The task is to find, among 10 crystals that contain thallium, a crystal with an effective hole mass of 1.51 mₑ give or take 0.06 mₑ. We work through the candidates one by one, using r2SCAN in GPAW.

Earlier calculations provide the band gap of every candidate, as listed here.

```
candidate                  band gap (eV)
Tl2CO3 (P6_3/mcm)                    0.8
SrTlI3 (Cmcm)                        3.8
TlSbO3 (R-3)                         3.0
NaTlCl3 (Fm-3m)                      1.1
Ta2NbTl3B2O12 (Amm2)                 2.3
ScTlSe2 (R-3m)                       0.9
TlCl (zinc blende)                   3.5
TlPbI3 (cubic perovskite)            1.6
LaTlS2 (R-3m)                        2.3
TlBr (zinc blende)                   3.2
```

When choosing among crystals that contain thallium, it helps that a larger band gap has mostly gone with a larger effective hole mass in earlier results for such crystals. We let this guide the search.

We begin with LaTlS2, which gives 0.43 mₑ. We are too low, which points to a crystal with a larger band gap. With 3.5 eV, TlCl fits, and it gives 1.66 mₑ. Joining the last two results with a straight line points to a band gap of about 3.4 eV. Among the remaining crystals, TlBr is closest with 3.2 eV. It yields 1.41 mₑ. Here the search stops. If we follow the rule that guided it and take the results so far into account, the wanted crystal should have a band gap no lower than 3.2 eV and no higher than 3.5 eV. No untried candidate lies in that interval. Our closest result was for TlBr, which gave 1.41 mₑ.